Goal: find the biaxial strain in the (100) plane at which Zr4HfO10 (I4/m) has a band gap of 4.83 eV, within 0.01 eV. We use HSE06 calculations in the unnamed code. The crystal structures were relaxed with PBE before these calculations. The data set covers 0, +0.5, +1 and +1.5 % and no other settings.

First run: at 0 %, 4.99 eV.

The first result, from an end setting, was too high. Settings on one side are all that is left. We try +0.5 % next. The result is 4.91 eV.

By a straight line through the last two points, the target lies at about +1.00 %. Nearest setting: +1 %. Result: 4.83 eV.

This is within the tolerance. The search ends here.

All runs from this search are listed below in the order they were made.

| strain (%) | band gap (eV) |
|---|---|
| 0 | 4.99 |
| 0.5 | 4.91 |
| 1 | 4.83 |